The aim was to find the shear strain between [1-100] and [11-20] at which the band gap of B4PN3 (R-3m) reached 2.223 eV, within 0.007 eV. This was answered with LDA calculations in CP2K 2026.2. The crystal structures had been relaxed with r2SCAN+D3(BJ) beforehand. Runs were possible only at the following settings: 0, +1.5, +3 and +4.5 %.

At 0 %, the first run gave 2.370 eV. With the first run already at the end of the available settings and its result too high, only one side was left to search. The run at +3 % followed and gave 2.276 eV. The last two runs, joined by a straight line, met the target near +4.7 %. The next run used +4.5 %, as near as was available, and gave 2.228 eV. This was close enough to 2.223 eV, and the search was closed after three runs.